**Screening crystals that contain cobalt for a target density**

Which of 12 crystals that contain cobalt has a density of 5.5 g/cm³ within 0.2 g/cm³? Candidates calculated in turn with PBE using SIESTA 5.4.2. Table of candidates with mean atomic mass, known in advance:

```
candidate           mean atomic mass (u)
CoNiSi2 (Pmn2_1)                   43.45
V2Co2SiSn (P-4m2)                  61.09
CoNiSi (Pnma)                      48.57
MnCoO3 (R-3)                       32.37
CoCu3 (Pmmm)                       62.39
Ti3CoPd2Ge3 (Amm2)                 70.36
InCo2Ge (Heusler)                  76.33
Ta2AlCo (Pmmm)                    111.95
Co2Ni2Si3Ge (Pm)                   49.02
Al3Co2Ni (P-3m1)                   42.92
Co3W (Cu3Au type)                  90.16
Fe4Co3Ni (Im-3m)                   57.36
```

Earlier results for crystals that contain cobalt show that a higher mean atomic mass mostly goes with a higher density. This guides the choice of candidates here.

CoCu3 first. Result 8.9 g/cm³. Above target, so lower mean atomic mass next: Al3Co2Ni, mean atomic mass 42.92 u, gives 6.0 g/cm³. Too high, so the search moves to a lower mean atomic mass. MnCoO3, with 32.37 u, gives 5.5 g/cm³. MnCoO3 reaches 5.5 g/cm³, which meets the target. Three runs in total.